## Screening crystals of the NiAs type for a target density

Out of 13 crystals of the NiAs type, I wanted one whose density came to 11.488 g/cm³ within 0.200 g/cm³. I ran r2SCAN calculations in the unnamed code, one candidate after another. The mean atomic mass of each candidate was already known and is listed below.

| candidate | mean atomic mass (u) |
|---|---|
| InN | 64.4 |
| TiP | 39.4 |
| MnTe | 91.3 |
| SiGe | 50.4 |
| AlSn | 72.8 |
| SiPb | 117.6 |
| TiS | 40.0 |
| BP | 20.9 |
| NiBi | 133.8 |
| ZrS | 61.6 |
| ZrC | 51.6 |
| HfS | 105.3 |
| PdGe | 89.5 |

For crystals of the NiAs type, a higher mean atomic mass had mostly gone with a higher density in earlier results. I chose candidates with that in mind.

1. I started with PdGe, which gave 8.827 g/cm³.
2. Since the value was too low, I went for SiPb, with a higher mean atomic mass of 117.6 u. It came out at 7.788 g/cm³.
3. The step to SiPb led away from the target, against expectation, so the mean atomic mass did not tell the whole story. The search continued. Since the value was too low, I went for NiBi, with a higher mean atomic mass of 133.8 u. It came out at 11.558 g/cm³.

That matched the target of 11.488 g/cm³ within the tolerance, which made this crystal the answer.